Here we ask which of 13 lead-doped crystals comes within 0.1 eV of a substitution energy of 9.0 eV. Calculations with MACE-MPA-0 in MACE are run for one candidate after another.

From earlier calculations, we already know the distance to the site's neighbours of each candidate. The table below lists these values.

```json
[
  {"candidate": "Al2GaIn2N5", "crystal structure": "R3m", "defect": "Pb-doped, cell of 30 atoms", "mean distance to neighbours (Å)": 2.2013},
  {"candidate": "Al3GaAs2P2", "crystal structure": "Pm", "defect": "Pb-doped, cell of 32 atoms", "mean distance to neighbours (Å)": 2.6932},
  {"candidate": "BiSbTe3", "crystal structure": "–", "defect": "Pb-doped, sheet, cell of 20 atoms", "mean distance to neighbours (Å)": 3.2361},
  {"candidate": "CdAs2", "crystal structure": "I4_122", "defect": "Pb-doped, cell of 24 atoms", "mean distance to neighbours (Å)": 2.9263},
  {"candidate": "InAgSe2", "crystal structure": "R-3m", "defect": "Pb-doped, cell of 28 atoms", "mean distance to neighbours (Å)": 3.0087},
  {"candidate": "Sc2InN3", "crystal structure": "Amm2", "defect": "Pb-doped, cell of 24 atoms", "mean distance to neighbours (Å)": 2.3100},
  {"candidate": "GaInP2", "crystal structure": "P-4m2", "defect": "Pb-doped, cell of 32 atoms", "mean distance to neighbours (Å)": 2.6985},
  {"candidate": "TiAl", "crystal structure": "P4/mmm", "defect": "Pb-doped, cell of 32 atoms", "mean distance to neighbours (Å)": 2.9235},
  {"candidate": "InBi2SbTe6", "crystal structure": "–", "defect": "Pb-doped, sheet, cell of 20 atoms", "mean distance to neighbours (Å)": 3.2615},
  {"candidate": "LiAlO2", "crystal structure": "R-3m", "defect": "Pb-doped, +1% biaxial strain in the (0001) plane, cell of 52 atoms", "mean distance to neighbours (Å)": 2.1547},
  {"candidate": "Al2Ga3InSb6", "crystal structure": "P31m", "defect": "Pb-doped, cell of 36 atoms", "mean distance to neighbours (Å)": 2.9374},
  {"candidate": "Ga2TeS2", "crystal structure": "I4_1md", "defect": "Pb-doped, cell of 30 atoms", "mean distance to neighbours (Å)": 2.8422},
  {"candidate": "AlGa2In3Sb6", "crystal structure": "P3m1", "defect": "Pb-doped, cell of 36 atoms", "mean distance to neighbours (Å)": 2.9462}
]
```

For lead-doped crystals, earlier results point to an opposite trend: a larger distance to the site's neighbours mostly means a lower substitution energy. That trend guides our choice.

Starting with Pb-doped Sc2InN3, we find a substitution energy of 2.0 eV. That is too low, so next we take a crystal with a smaller distance to the site's neighbours: Pb-doped LiAlO2, whose distance to the site's neighbours is 2.1547 Å. It gives 9.0 eV. This crystal matches the target of 9.0 eV, so the search ends after two runs.